Task for MnFe2Co2NiPdPt (R3m): tune the pressure until the mean nearest-neighbour distance hits 2.5048 Å, within 0.0030 Å. All runs use MACE-MPA-0 in MACE. The only settings we can calculate are 0, 3, 6 and 12 GPa.

Starting point 0 GPa. Result: 2.5334 Å. We know that pressure usually brings the atoms closer together. With the value too high, the next setting is 3 GPa, and it returns 2.5180 Å.

Drawing a straight line through the last two points puts the target near 5.6 GPa. At 6 GPa, the nearest option, we obtain 2.5036 Å. The result falls within the tolerance, and the search ends.